### Search over biaxial strain in the (001) plane for a target minimum direct gap in LaYAl2O6 (I-42m)

This section follows a search for the biaxial strain in the (001) plane that brings the minimum direct gap of LaYAl2O6 (I-42m) to 3.70 eV, with a tolerance of 0.01 eV, based on PBE runs in CP2K 2026.2. Before these calculations, all structures were relaxed with PBEsol. Runs are available at -0.8, 0, +0.8 and +1.6 % and at no other settings, which means the setting in question can only be one of these.

Starting at 0 %, the calculation gives 3.63 eV. Being too low, this value calls for a second run to settle the direction, made at +0.8 % and giving 3.70 eV. The result is within the tolerance of the target, which concludes the search.